Finding a chosen volume per atom among crystals of space group Cmme

This entry searches 12 crystals of space group Cmme for one with a volume per atom of 15.943 Å³, within 0.600 Å³. Each candidate is calculated in turn with r2SCAN in the unnamed plane-wave code.

Below is the mean atomic mass of each candidate, known beforehand.

```
candidate,mean atomic mass (u)
Al2CoCu,44
CuAgO,62
ScGeBiTe4,120
LiMg,16
Al2CuIr,77
InSn,117
VMoSi4,43
InAuO,109
VMoGe4,73
InCuO,65
Li3InO2,28
InAg3O2,78
```

The choice here is guided by earlier results for crystals of space group Cmme, where a higher mean atomic mass has mostly come with a larger volume per atom.

A first calculation for VMoSi4 yields a volume per atom of 12.980 Å³.

That is below the target. Next comes InCuO, with a higher mean atomic mass of 65 u, and it gives 17.783 Å³.

A linear estimate based on the last two results gives a mean atomic mass of about 57 u. Since CuAgO is nearest among those left, at 62 u, it is calculated next and gives 15.087 Å³.

Here the search comes to an end. Going by the rule that guided it and the results in hand, the crystal being sought would have a mean atomic mass between 62 u and 65 u. None of the candidates still untried falls there. For reference, the closest result was 15.087 Å³, obtained for CuAgO.